At which isotropic strain does the volume per atom of TaGe2 (fluorite) reach 22.40 Å³, within 0.10 Å³? Calculations with PBE in the unnamed plane-wave code answer this. Each candidate setting must come from this list: -1.85, 0, +0.18 and +2.73 %.

The search opens at +0.18 % with a result of 20.71 Å³.

So far the result is too low, and physics points the way: a stretched lattice has more volume per atom. The search therefore tries +2.73 % and obtains 22.34 Å³. This result lies close enough to the target of 22.40 Å³, and the search ends after two runs.